A target effective electron mass sought within crystals of three elements

The question addressed here is which of 14 crystals of three elements reaches an effective electron mass of 0.069 mₑ, with a tolerance of 0.010 mₑ. It is answered by calculating the effective electron mass with PBE+D4 in CP2K 2026.2, candidate by candidate. All structures used here were previously relaxed with PBE. The table below shows the minimum direct gap of each candidate, as obtained in earlier calculations.

```
candidate	structure	minimum direct gap (eV)
Cd3Br4F2	I4/mmm	1.68
Ga3As2P	Imm2	0.53
Cs4Br3Cl	Cmmm	4.34
BaLi4N2	I4_1/amd	1.09
Zn7CdTe8	R3m	0.88
GaAlAs2	P3m1	0.72
Al5GaAs6	Pmm2	1.41
LaAlO3	cubic perovskite	3.47
K5AgS3	P-62m	1.23
Al2CS	R3m	1.83
Ga3AlN4	R-3m	1.38
Cd5Te2S3	I-4m2	0.43
MgZn4S5	R3m	2.08
Zn4CdS5	I-4m2	1.66
```

In earlier results for crystals of three elements, those with a larger minimum direct gap have, for the most part, a larger effective electron mass. The selection of candidates takes this into account.

1. The first candidate is Al2CS, whose effective electron mass comes out as 0.331 mₑ.
2. That is too high, so the next candidate has a smaller minimum direct gap: Cd5Te2S3, at 0.43 eV. It gives 0.065 mₑ.

This crystal therefore meets the target of 0.069 mₑ within the tolerance and is the one sought.